This search concerns Ge3N4 (P31c) and its volume per atom. The target is 12.952 Å³, with a tolerance of 0.040 Å³. The setting to vary is the biaxial strain in the (0001) plane, and the runs use PET-OMat-S in UPET. Runs can be carried out at -2, -1, 0, +1 and +2 % and at no other settings.

We begin with a run at 0 %. This gives 12.771 Å³. At this point the value is too low. The relevant fact is that stretching a crystal usually gives it more volume. This points to +1 % as the next setting. The run gives 12.957 Å³. That meets the target of 12.952 Å³. No further runs are needed.